Goal: a mean nearest-neighbour distance of 1.9032 Å for Si5PbC6 (P3m1), within 0.0006 Å, set by biaxial strain in the (0001) plane. All runs are PBE calculations in VASP 6.6.1. The available settings are limited to -3.6, -2.4, -1.2 and 0 %. No other values can be run.

The search begins at 0 %, with a result of 1.9105 Å.

The value is too high. Since stretching a crystal usually moves its atoms apart, the next run uses −1.2 %, which gives 1.9067 Å.

A straight-line estimate gives about −2.3 %. The nearest setting, −2.4 %, yields 1.9035 Å.

That meets the target within the tolerance. The search stops here after three runs.

All runs are collected in the following table in the order of execution.

| strain (%) | mean nearest-neighbour distance (Å) |
|---|---|
| 0 | 1.9105 |
| −1.2 | 1.9067 |
| −2.4 | 1.9035 |